I wanted the share of P replaced by Sb at which InP (zinc blende) has a lattice parameter a of 5.886 Å, to within 0.030 Å. To find it, I ran PET-OMAD-S in UPET. Runs are possible at 0, 25, 50, 75 and 100 % and at no other settings.

Starting at 50 %, I get 6.195 Å.

Too high so far. With only one point the direction is unclear, so the second run is at 25 %, giving 6.037 Å.

From a linear estimate over the last two runs, the target should be near 1 %. The nearest setting I can use is 0 %: 5.881 Å.

That is within the tolerance, so the search ends here.